Among 8 crystals that contain aluminium, one with an effective electron mass of 0.32 mₑ to within 0.01 mₑ is sought. Candidates are calculated one after another, using PBE+D4 in VASP.

Values of band gap for the candidates, as obtained in earlier calculations, are collected below.

```
candidate           band gap (eV)
AlAs (zinc blende)          1.442
Al2Ga2AsP3 (Fmm2)           1.396
Al5AuS8 (F-43m)             1.163
AlIn2N3 (Cmc2_1)            0.686
NaAlTe2 (I4/mcm)            1.229
AlN (wurtzite)              4.255
AlInAs2 (P-4m2)             0.699
InAlSb2 (P-4m2)             0.529
```

For crystals that contain aluminium, earlier results indicate that the effective electron mass is mostly larger where the band gap is larger. This trend is used to select the next candidate.

1. For the first candidate, Al5AuS8, the effective electron mass comes out as 0.23 mₑ.
2. This is below the target, so a crystal with a larger band gap is taken next: AlAs, with a band gap of 1.442 eV. It gives 0.32 mₑ.

This lies within the tolerance, which identifies this crystal as the one sought.